The question here is at which share of Se replaced by S the lattice parameter b of Pb2TeSe (Pmmm) reaches 6.41 Å, within 0.01 Å. We answer it with calculations using PET-OMat-S in UPET. Calculations are available only at the following settings: 0, 33.3, 66.7 and 100 %.

We start at 66.7 %, which gives 6.37 Å.

The result is below the target. A single run does not tell us the direction, so a second one follows at 0 %, giving 6.41 Å. With this result the target of 6.41 Å is met, and the search ends.